The volume per atom of SiGe (zinc blende) as a function of share of Si replaced by Sn

For SiGe (zinc blende), which share of Si replaced by Sn brings the volume per atom to 24.7 Å³, give or take 0.4 Å³? We find out by running SOGGA11 in VASP 6.6.1. Calculations can be done at 0, 25, 50, 75 and 100 % and at no other settings.

At 100 %, the first result is 28.7 Å³.

We started at the edge of the range and landed too high. From here the search can only go one way, so we try 50 %. This gives 24.7 Å³.

This lands close enough to 24.7 Å³, and we stop.